Looking through crystals that contain barium for the right transverse speed of sound

The question was which of 9 crystals that contain barium has a transverse speed of sound of 2.92 km/s, within 0.04 km/s. I calculated the transverse speed of sound one candidate at a time with rigid-ion Morse in LAMMPS 22 Jul 2025. For guidance I had the mean atomic mass of all candidates already, as in this table.

```
candidate     structure  mean atomic mass (u)
Ba2ZrSnO6        P4/mmm                    58
BaSrO2            P-6m2                    64
Ba2CaTi3O9         Cmmm                    40
Ba3Sn2O7         I4/mmm                    63
Ba2TiSnO6         Fm-3m                    54
BaCaZr2O6         Fm-3m                    46
Ba2SrZr2SnO9       Cmmm                    54
BaSrZrSnO6         Pmmm                    53
BaSrZrTiO6     P4_2/mmc                    46
```

Earlier results for crystals that contain barium show that those with a higher mean atomic mass mostly have a lower transverse speed of sound, so I used that to guide the choice.

BaSrZrTiO6 came first and gave 3.96 km/s. That is too high, so the next candidate needed a higher mean atomic mass: Ba2ZrSnO6, with 58 u. It gave 3.82 km/s. Since the result was too high, I moved to a crystal with a higher mean atomic mass, BaSrO2 (64 u), and got 2.34 km/s. A linear estimate from the last two results gives a mean atomic mass of about 62 u. The nearest candidate still left was Ba3Sn2O7 (63 u), which gave 2.93 km/s. This one fits, and the search ended after four runs.